For Hf2N (rutile), the pressure is adjusted until the density comes to 14.605 g/cm³, within 0.050 g/cm³. The density is calculated with PBEsol in VASP. Runs are available only at 0, 4, 8 and 16 GPa.

The first setting is 4 GPa. It gives 13.931 g/cm³. The last result was too low. The next setting was chosen on the side indicated by a known effect. That effect is that pressure raises the density. With 16 GPa, the value is 14.616 g/cm³. This value lies close enough to the target of 14.605 g/cm³. The search is complete. Between the runs, interpolation gives about 15.81 GPa for exactly 14.605 g/cm³.